# Adjustment of uniaxial strain along z to meet a width of the top valence band specification for SnSe2 (CdI2 type)

To find the uniaxial strain along z that brings the width of the top valence band of SnSe2 (CdI2 type) to 2.17 eV (within 0.02 eV), a series of PBE+D3(BJ) calculations was run in the unnamed code. Only the following settings can be checked: -3, -2.5, -2, -1.5, -0.5, 0, +0.5, +1, +2, +2.5 and +3 %.

Run 1 was made at 0 % and gave 1.99 eV. Too low. With only one point the direction is unclear, so +2.5 % was tried next, giving 1.72 eV.

A straight line through the last two runs reaches the target at about -1.67 %. The nearest available setting is -1.5 %, which gives 2.17 eV. The result meets the target (2.17 eV) within tolerance. Search complete.